We search 8 crystals that contain nitrogen for one with a transverse speed of sound of 2.870 km/s, allowing 0.060 km/s either way. Each candidate is calculated on its own, with SevenNet-0 in SevenNet 0.13.0. The mean atomic mass is already known for every candidate. Here it is:

| candidate | structure | mean atomic mass (u) |
|---|---|---|
| Zr3HfN4 | Pm-3m | 63.5 |
| Hf2Nb2CrN5 | R3m | 66.5 |
| Hf2MoCN2 | P-3m1 | 82.2 |
| Sc4InN5 | R-3m | 36.5 |
| TaNbN | P3m1 | 96.0 |
| ZrTiVN3 | I4mm | 38.7 |
| ZrTaCN | R-3m | 74.5 |
| Sc4InN5 | R3m | 36.5 |

We can use a trend seen in earlier results for crystals that contain nitrogen. Those with a higher mean atomic mass mostly have a lower transverse speed of sound, which tells us where to look. For ZrTiVN3, the first one we try, the transverse speed of sound is 3.910 km/s. The value is above the target. We move to a higher mean atomic mass and pick ZrTaCN, with 74.5 u, which gives 3.071 km/s. A straight line through the last two results puts the target at a mean atomic mass of about 83.1 u. Of the crystals left, Hf2MoCN2 comes nearest, with 82.2 u, and it gives 2.468 km/s. This search ends without finding the crystal we wanted. According to the results so far and the rule we used to choose candidates, its mean atomic mass should lie between 74.5 u and 82.2 u. None of the untried candidates has a mean atomic mass in that range. Over all three runs, the closest result was the one for ZrTaCN, at 3.071 km/s.